Search among films that contain aluminium for a given electron affinity

This section looks among 9 films that contain aluminium for one whose electron affinity lies within 0.060 eV of 5.068 eV. Each candidate was calculated in turn with optB88-vdW in SIESTA. Before these calculations, I relaxed the crystal structures with PBE. The table below lists the band gap of each candidate, taken from earlier calculations.

| candidate | crystal structure | film | band gap (eV) |
|---|---|---|---|
| ScAlGaN3(010) | Imm2 | 4.4 Å | 1.9 |
| AlGa2SbAs2(11-20) | P3m1 | 4.2 Å | 1.6 |
| AlCuO2(11-20) | P6_3/mmc | 5.8 Å | 1.7 |
| Al2GaP3(010) | Cc | 5.8 Å | 0.5 |
| AlGa2As3(010) | Imm2 | 18.3 Å | 1.0 |
| Al5Sb2P3(11-20) | R3m | 4.1 Å | 2.0 |
| AlGa2As2N(010) | Imm2 | 3.8 Å | 0.9 |
| Al2Ga3P5(11-20) | R3m | 5.8 Å | 0.6 |
| AlGaInP3(010) | Imm2 | 6.0 Å | 0.5 |

The choice was guided by earlier results for films that contain aluminium, in which a larger band gap mostly came with a smaller electron affinity. I began with AlGa2As2N(010), which gave 3.730 eV. This is too low, so I turned to a crystal with a smaller band gap: Al2GaP3(010), whose band gap is 0.5 eV. It gave 5.075 eV. With this result inside the tolerance, this crystal is the one sought, found after two runs.